This brief records a search for the share of Al replaced by Ga that brings the formation energy of Al4SbAs3 (Pmm2) to -0.283 eV/atom, to within 0.004 eV/atom, using PBEsol as implemented in VASP. Results can be obtained at 0, 25, 50, 75 and 100 %. Intermediate or additional settings are not available.

The search begins at 0 %, which gives -0.333 eV/atom.

An extreme setting was used for the first run, and the resulting value fell short of the target. The remaining settings all lie on one side of it. Of these, 25 % came next and gave -0.308 eV/atom.

A straight line through the last two runs reaches the target at about 50 %. The nearest available setting, 50 %, gives -0.284 eV/atom.

This meets the target within the tolerance. The search concludes after three runs.

Table of all runs, listed in the order of execution:

| share replaced (%) | formation energy (eV/atom) |
|---|---|
| 0 | -0.333 |
| 25 | -0.308 |
| 50 | -0.284 |